At which pressure does the mean nearest-neighbour distance of LuYAl2O6 (P-3m1) come to 1.9008 Å, within a tolerance of 0.0030 Å? Calculations with PET-OMat-S+D3(BJ), carried out in UPET 0.3.1, are used to answer this. Runs were possible at 0, 5, 10 and 20 GPa only, and the discussion below is confined to these settings.

Beginning at 0 GPa, the first run returns 1.9293 Å.

At 10 GPa, the calculation gives 1.8996 Å. This setting was selected because the preceding value was too high and because pressure usually brings the atoms closer together.

As this value is within the tolerance of the target, the search is concluded, having required two runs in total.